Here is how I looked for the pressure that brings the volume per atom of WS2 (2H-MoS2 type) to 14.8 Å³, within 0.3 Å³. All runs used PBE+D3(BJ) in the unnamed code. The setup allows runs at -2, -1, 0, 1.8, 4.2, 7.5, 9, 18, 30, 45 and 60 GPa, but not at any other setting.

First I tried 1.8 GPa and got 16.9 Å³. With the current value too high, and given that pressure lowers the volume per atom, the sensible next step was 7.5 GPa. It produced 15.9 Å³. A linear estimate from the last two runs gives about 13.8 GPa. Running at 18 GPa, the nearest setting available, gave 14.7 Å³. That was close enough, so the search ended after three runs.